Question: which of the 14 point defects in crystals that contain indium has a defect formation energy of -2.82 eV, within 0.30 eV? The defect formation energy is calculated with SevenNet-0 in SevenNet, one candidate at a time. Outward shift of the neighbours of the candidates, from earlier calculations:

```
candidate   crystal structure                                             defect  mean outward shift of neighbours (Å)
AlInO3                   C2/m                Al-on-In antisite, cell of 30 atoms                                 -0.18
In4Sb3As                P-43m                As-on-In antisite, cell of 32 atoms                                 -0.11
Al2In5N7                   C2                       Al vacancy, cell of 27 atoms                                  0.25
ScInN2                   R-3m                        N vacancy, cell of 27 atoms                                  0.00
In                        fcc                       In vacancy, cell of 26 atoms                                 -0.04
AlIn5Sb2P4               P3m1  Al-on-Sb antisite (site 2 of 2), cell of 36 atoms                                 -0.15
Nb15In                  Pm-3m  In-on-Nb antisite (site 3 of 4), cell of 32 atoms                                  0.06
In6Sb2AsP3               P3m1  Sb-on-In antisite (site 6 of 6), cell of 36 atoms                                  0.09
AlIn2As3                 P3m1         Al vacancy (site 1 of 2), cell of 47 atoms                                 -0.19
Al5InAs3P3                 Cm         Al vacancy (site 1 of 5), cell of 23 atoms                                  0.16
Sc2AlInO6                  R3                       In vacancy, cell of 39 atoms                                  0.14
ScGaIn2N4                P3m1                In-on-Ga antisite, cell of 32 atoms                                  0.13
In2O3                    R-3c                        O vacancy, cell of 29 atoms                                 -0.04
GaIn3N4                 P-43m                       Ga vacancy, cell of 31 atoms                                  0.35
```

The choice is guided by earlier results for point defects in crystals that contain indium, in which those with a larger outward shift of the neighbours mostly also have a higher defect formation energy.

Starting with the In-on-Ga antisite in ScGaIn2N4, the defect formation energy comes out as 0.64 eV.

The result exceeds the target. Next: the In vacancy in In, whose outward shift of the neighbours is smaller (-0.04 Å). Result: 0.13 eV.

Since the last result is too high, the next candidate has a smaller outward shift of the neighbours: the Al-on-In antisite in AlInO3, at -0.18 Å, giving -2.99 eV.

The target is -2.82 eV, and this crystal meets it. Total: three runs.